# Setting the in-plane stress of ZrSnO3 (R3m) by varying the biaxial strain in the (0001) plane

The aim is the biaxial strain in the (0001) plane at which ZrSnO3 (R3m) has an in-plane stress of 2.677 GPa, to within 0.300 GPa. Calculations use PBEsol in the unnamed plane-wave code. The available settings are -1, -0.5, +0.5 and +1 %. No other setting can be run.

First, -0.5 %: the run gives -1.350 GPa.

It is known that more stretching needs more tensile stress. Because the current value is too low, the next run used +1 % and obtained 2.643 GPa. That result is within the tolerance, and the search stops after two runs.